## The substitution energy of point defects in crystals that contain zinc: looking for a target value

The target is a substitution energy of -1.0 eV, within 0.1 eV, among 8 point defects in crystals that contain zinc. Calculations with rev-vdW-DF2 in VASP 6.6.1 were done for one candidate at a time. Values of the change in volume per atom from earlier calculations are available for all the candidates and are listed in the table.

\begin{tabular}{lrrr}
\hline
candidate & crystal structure & defect & change in volume (\%) \\
\hline
ZnSnS2 & R-3m & As-doped, cell of 32 atoms & -3.2 \\
ZnPb2O3 & P4mm & Ag-doped, cell of 24 atoms & -0.6 \\
ZnSnPb2O5 & P3m1 & N-doped, cell of 36 atoms & -1.6 \\
ZnPbS2 & P6\_3mc & Bi-doped, cell of 32 atoms & -0.7 \\
ZnSnTeSe & P3m1 & Cu-doped, cell of 32 atoms & -1.0 \\
ZnCdHgS3 & C2 & Li-doped, cell of 24 atoms & -0.7 \\
MgZnCl4 & P-4m2 & Li-doped, cell of 24 atoms & -1.4 \\
Zn3In2S6 & P3m1 & Li-doped, cell of 33 atoms & 0.0 \\
\hline
\end{tabular}

For point defects in crystals that contain zinc, earlier results suggest that a larger change in volume per atom usually goes with a lower substitution energy. This trend helped to decide which candidate to try next.

1. I began with Li-doped MgZnCl4, which gives 2.9 eV.
2. As this is too high, a crystal with a larger change in volume per atom was needed, and Li-doped Zn3In2S6, at 0.0 %, gives -1.0 eV.

As this falls within the tolerance, this crystal is the one sought, and no further crystals were examined.